The question is which of 9 crystals that contain caesium has a refractive index of 2.097, within 0.020. The refractive index is calculated for one candidate at a time with PBE in VASP.

For each candidate, the table below lists the band gap from earlier calculations.

| candidate | structure | band gap (eV) |
|---|---|---|
| CsRbHfF6 | P3m1 | 7.1 |
| Cs2AgSbCl6 | Fm-3m | 1.4 |
| CsK3Br4 | Im-3m | 3.8 |
| Cs2PtCl6 | Fm-3m | 2.0 |
| CsCaBr3 | P6_3/mmc | 4.2 |
| Cs2BrCl | P4/mmm | 4.5 |
| CsRb3I2Br2 | I4/mmm | 3.8 |
| Cs2HfF6 | P-3m1 | 7.2 |
| CsRbAu2Se2 | Amm2 | 1.7 |

For crystals that contain caesium, earlier results suggest that a larger band gap mostly goes with a lower refractive index, and the choice of candidates follows this. Starting with Cs2BrCl, the refractive index is 1.685. The result is below the target. I turn to a crystal with a smaller band gap, CsRbAu2Se2 (1.7 eV), which gives 2.084. The search is complete after two runs, since this crystal is the one that was looked for.